### Locating a target band gap among films that contain gallium

The task is to pick, from 11 films that contain gallium, a crystal with a band gap of 1.6 eV within 0.1 eV. We calculate the band gap with r2SCAN in the unnamed plane-wave code, one candidate at a time. We begin from the mean nearest-neighbour distance of each candidate, known from earlier calculations and shown in the table below.

```
candidate	crystal structure	film	mean nearest-neighbour distance (Å)
Al2Ga2In2Sb3As3(10-10)	–	7 Å, Sb at the surface	2.5306
Al2GaAs2P(11-20)	P3m1	7.9 Å	2.3822
Ga3AsN2(110)	Cmc2_1	10.3 Å	2.0119
AlGaAsN(11-20)	P3m1	3.6 Å	1.9503
Ga4Sb2AsP(11-20)	–	8 Å, P at the surface	2.4475
ScGaCu2O4(11-20)	P-3m1	6.2 Å	1.8570
CaGa2(10-10)	P6_3/mmc	7.7 Å	2.8216
Ti2AlGa(110)	Pmmm	11.6 Å	2.7690
Ga2PN(11-20)	P3m1	7.0 Å	1.9961
AlGa8Ni6(10-11)	R-3	11.1 Å	2.3783
TaGaO4(010)	P2/c	16.7 Å	1.9045
```

In earlier results for films that contain gallium, the mean nearest-neighbour distance and the band gap mostly move in opposite directions, those with a larger mean nearest-neighbour distance having a smaller band gap. We follow this trend in choosing. A first calculation for Al2Ga2In2Sb3As3(10-10) yields a band gap of 0.4 eV. Being below the target, this points to a smaller mean nearest-neighbour distance, so we try Ga3AsN2(110) at 2.0119 Å. It yields 1.6 eV. The result agrees with 1.6 eV within the tolerance, so this is the crystal that was sought.